Adjusting the biaxial strain in the (0001) plane to set the density of MgTe (wurtzite)

The question was at which biaxial strain in the (0001) plane the density of MgTe (wurtzite) would reach 3.827 g/cm³, within 0.008 g/cm³. Calculations with PBE in GPAW 26.7.0 were used to answer it. No settings other than -3.6, -2.4, -1.2 and 0 % could be used for the runs.

At 0 %, the first calculation yielded 3.663 g/cm³. The value obtained so far was too low. Since stretching a crystal usually lowers its density, the next run used -1.2 %, which gave 3.716 g/cm³. A straight line through the two most recent runs met the target at roughly -3.7 %. Since -3.6 % was the nearest available setting, it was taken next. It gave 3.828 g/cm³. It fell within the tolerance, so the search stopped at this point.